## Selecting a crystal from crystals that contain zinc by its mean nearest-neighbour distance

The task is to identify, among 12 crystals that contain zinc, a crystal whose mean nearest-neighbour distance equals 2.0977 Å within 0.0200 Å. Calculations are performed with PBEsol in VASP 6.6.1 for one candidate at a time.

For every candidate the mean atomic mass is known in advance, and it is given in the table below.

```
candidate	structure	mean atomic mass (u)
Mg2ZnCoO4	P4mm	30
ZnCdCuTe3	Imm2	104
BaZnF4	R-3m	46
Zn2CdTe2Se	I-4m2	96
ZnCd3P8	C222	54
ZnGa2Se2S2	C2	61
HfZnCu2S4	I-4	62
ZnSn2SeS2	Imm2	74
Zn8SeS6O	F-43m	51
MgZn3S4	Pmc2_1	44
Mg2ZnHgTe3Se	Pm	97
Y6ZnInC2	P4/mmm	74
```

Among crystals that contain zinc, a higher mean atomic mass has in earlier results mostly gone together with a larger mean nearest-neighbour distance. The search uses this to decide which candidate to try.

The search starts with MgZn3S4, whose mean nearest-neighbour distance is calculated to be 2.3326 Å. Because the last result is too high, we move to Mg2ZnCoO4, whose mean atomic mass of 30 u is lower. The calculation yields 2.0932 Å. This crystal thus meets the target within the tolerance, which concludes the search after two runs.